**Searching crystals that contain carbon for a target density**

The search covers 13 crystals that contain carbon and seeks a density of 2.913 g/cm³, within 0.400 g/cm³, using PET-OMAD-S in UPET for one candidate after another. The candidates and their known mean atomic masses are as follows.

```
candidate   structure  mean atomic mass (u)
Ta3Si5C8          P-4                 48.71
HfGe3Pb5C3       P3m1                122.37
Si2SnC             Cm                 46.72
SiC              Amm2                 20.05
Nb2Mo2CN3        P3m1                 53.97
ZrSi7C8          P3m1                 23.99
Ta2C3            Pnma                 79.59
Si2C3             R3m                 18.44
Cd2HgC3N6        C2/m                 45.46
Ta2Si3C5        I-4m2                 50.62
Hf2CN           P-3m1                 95.75
Ge2SnC2           R3m                 57.60
Si2GeC             Cm                 35.20
```

Among crystals that contain carbon, a higher mean atomic mass mostly goes with a higher density, according to earlier results. The search uses this to choose candidates.

A calculation for Ta2C3, the first candidate, gives a density of 12.421 g/cm³.

The result exceeds the target. The search moves to a lower mean atomic mass and takes Si2C3 (18.44 u), which gives 3.167 g/cm³.

With this match, the search concludes after two runs.